For CdO (rock salt), we vary the share of Cd replaced by Zn until the longitudinal speed of sound matches 5.81 km/s to within 0.04 km/s, calculated with PBE in SIESTA. Calculations are available only at 0, 25, 50, 75 and 100 %.

We start at 25 % and obtain 5.45 km/s. Too low, but a single point leaves the direction open, so a second run follows at 0 %. It yields 5.24 km/s. The last two results, joined by a straight line, meet the target at roughly 68 %. At 75 %, the nearest setting, the calculation yields 5.90 km/s. The runs at 25 % and 75 % enclose the target. An intermediate run at 50 % returns 5.70 km/s. Neither 50 % nor 75 %, which are neighbours in the set of available settings, reaches the target of 5.81 km/s within the tolerance, although their results lie on opposite sides of it. 75 % gives the closest value, 5.90 km/s. A linear estimate places the target at roughly 64 %.